### Finding the pressure at which BiSbSe3 (Cm) reaches a wanted change in volume per atom

At which pressure does the change in volume per atom of BiSbSe3 (Cm) reach -11.841 %, within 0.400 %? We answer this with PBE+D3(BJ) calculations in VASP 6.6.1. Runs can be performed at 1.5, 3, 4.5 and 6 GPa, but not at any intermediate setting.

We start at 1.5 GPa, which gives -4.269 %. Starting from an extreme setting, the first result came out too high. This leaves the settings on one side only, and the next run, with 4.5 GPa, yields -9.654 %. A linear estimate from the last two results points to about 5.7 GPa, so we run at 6 GPa and obtain -11.661 %. This is within the tolerance, so the search ends here after three runs.